The maximum zone-centre phonon frequency without LO shift of In2O3 (R-3c) is to reach 592.17 cm⁻¹, within 0.40 cm⁻¹, by choice of the shear strain between [1-100] and [0001]. Runs use PBEsol in the unnamed code. Calculations can be run at 0, +1.5, +3 and +4.5 % only.

A first run at 0 % yields 588.62 cm⁻¹. Run one, at the limit of the range, gave too low a value, which leaves the settings on one side. Of these, +1.5 % is next and yields 589.46 cm⁻¹. The change was in the right direction but insufficient, so +3 % is next: 592.35 cm⁻¹. This is within the tolerance. The search is complete after three runs.